There are 8 sheets that contain antimony to choose from. The aim is an ionisation energy of 4.659 eV, within 0.060 eV. Candidates are calculated one after the other with r2SCAN in VASP 6.6.1. Before these calculations, the structures were relaxed with another method. That method was PBEsol.

We already have the band gap of each candidate from earlier calculations. The values are as follows.

```
candidate    band gap (eV)
SbP                  0.405
GeSnSb4Te8           0.581
Sb2PICl2             1.197
BiSbCl6              3.185
Bi4Sb2S9             0.954
Bi6Sb2Se11S          1.028
SbAsTe2Se            0.920
BiSbS3               1.000
```

Among sheets that contain antimony, a larger band gap mostly goes with a higher ionisation energy. Earlier results show this. We use it to choose the next candidate.

The first crystal tried is BiSbS3. The result is 6.043 eV.

The value lies above the target. So the next candidate should have a smaller band gap. We take SbP, whose band gap is 0.405 eV. The result is 4.093 eV.

Drawing a straight line through the two latest results gives a band gap of about 0.578 eV. The nearest candidate left is GeSnSb4Te8, with a band gap of 0.581 eV. Its result is 4.696 eV.

This value is close enough to 4.659 eV. The search is complete after three runs.